Using MACE 0.3.16 with MACE-MPA-0, the formation energy is calculated for one of 12 crystals that contain scandium after another, until one comes within 0.10 eV/atom of −1.26 eV/atom. Earlier calculations already give the mean nearest-neighbour distance for every candidate, as listed here.

| candidate | structure | mean nearest-neighbour distance (Å) |
|---|---|---|
| ScNb2InO8 | P2 | 1.9737 |
| LuSc2AlO6 | R3 | 2.0071 |
| NaScTa2O6 | Fm-3m | 2.1566 |
| YSc8InN10 | P-1 | 2.2330 |
| LuSc2TiO6 | R32 | 2.0106 |
| ScTaCO | P-6m2 | 2.2287 |
| ScNbPb2O6 | Pmm2 | 2.0645 |
| Cs2KScH6 | Fm-3m | 2.3425 |
| ScGaO3 | Pnma | 2.0043 |
| LaSc2GaO6 | R3 | 2.0652 |
| ScZrCu2 | P4/mmm | 2.8117 |
| Sc2InN3 | Pmmm | 2.2703 |

The choice here is guided by earlier results for crystals that contain scandium, where a larger mean nearest-neighbour distance has mostly come with a higher formation energy.

A first calculation for NaScTa2O6 yields a formation energy of −2.64 eV/atom. Since the result is below the target, a crystal with a larger mean nearest-neighbour distance comes next. Cs2KScH6, at 2.3425 Å, gives −0.36 eV/atom. Drawing a straight line through the two latest results, the target should lie near a mean nearest-neighbour distance of 2.2691 Å. The closest remaining candidate is Sc2InN3 (2.2703 Å), which yields −1.19 eV/atom. So this is the crystal in question, and the search stops after three runs.